**Maximum zone-centre vibration frequency of HfB2 (P6/mmm) as a function of share of Hf replaced by Zr**

The search described here concerns the share of Hf replaced by Zr at which the maximum zone-centre vibration frequency of HfB2 (P6/mmm) attains 781.80 cm⁻¹, allowing a deviation of 2.00 cm⁻¹. It relies on calculations with PBEsol, run in VASP. Only the settings 0, 33.3, 66.7 and 100 % are accessible to calculation.

A first calculation is carried out at 0 % and returns 819.45 cm⁻¹. At the limit of the range the value obtained was higher than required. The search therefore moves inward to 33.3 %, for which the calculation gives 808.37 cm⁻¹.

Although the previous step moved toward the target, it fell short. The search continues further at 100 %, which yields 782.87 cm⁻¹. The target of 781.80 cm⁻¹ is met at 100 %, where the result is 782.87 cm⁻¹. In all, three runs were made.